Using r2SCAN in VASP 6.6.1, we look for a crystal with a bulk modulus of 178 GPa, within 4 GPa, among 9 crystals of four elements. The candidates are calculated one by one.

We start from the volume per atom of each candidate, which earlier calculations provide. The values are collected below.

```
candidate	structure	volume per atom (Å³)
Ga2CuAgSe4	I-4	23.32
AlGaAg2S4	I-4	21.32
Mg2BiSb3O12	Cmm2	11.57
KLaSn2O6	P4/mmm	13.43
LaAlPbO4	I4mm	12.94
BaSrZr2O6	P4/mmm	14.59
Cd2Si2Sb3As	C2	28.69
Al3SbAsP	Cm	24.06
In4SbAsP2	Pmm2	28.62
```

We pick candidates with one trend in mind. In earlier results for crystals of four elements, a larger volume per atom mostly came with a lower bulk modulus.

Our first run is for BaSrZr2O6, which gives 165 GPa. Since we are below the target, we move to a smaller volume per atom and try LaAlPbO4, with a volume per atom of 12.94 Å³. This gives 158 GPa. LaAlPbO4 does not follow the rule of thumb and moves us away from the target. The volume per atom is only a rough guide, so we carry on. Since we are below the target, we move to a smaller volume per atom and try Mg2BiSb3O12, with a volume per atom of 11.57 Å³. This gives 177 GPa. That is close enough to the target of 178 GPa, so the search ends with this crystal after three runs.